### The pressure at which WTeS (R3m) reaches the wanted lattice thermal conductivity at 300 K

We looked for the pressure that brings the lattice thermal conductivity at 300 K of WTeS (R3m) to 22.6 W/(m K), with a tolerance of 0.1 W/(m K), using PET-MAD-S 1.6+D3(BJ) in UPET 0.3.1. Only the settings 0, 0.5, 1 and 2 GPa were possible for the runs.

The first run, at 0 GPa, gives 20.8 W/(m K). The value from the first run, at the extreme setting, was too low. With only one direction left to go, we moved on to 0.5 GPa. This run gave 21.3 W/(m K). Drawing a straight line through the last two results puts the target near 1.80 GPa, so we ran the closest available setting, 2 GPa, and got 22.6 W/(m K). We stopped here, since this result is within the tolerance. In total the search took three runs.